**Progress report: pressure and the volume per atom of AlGaIn2P4 (R3m)**

The aim of this search is the pressure that brings the volume per atom of AlGaIn2P4 (R3m) to 21.78 Å³ within 0.04 Å³. All runs use LDA in CP2K 2026.2. For this question I am limited to the settings 0, 1, 2 and 3 GPa, and I cannot place runs between them.

At 0 GPa I get 22.32 Å³. The value so far was too high. Since pressure lowers the volume per atom, I moved to 1 GPa, on the side this points to, and obtained 22.05 Å³. A straight line through the last two runs reaches the target at about 2.0 GPa. The nearest available setting is 2 GPa, which gives 21.79 Å³. This result lies within the tolerance, and I ended the search at this point.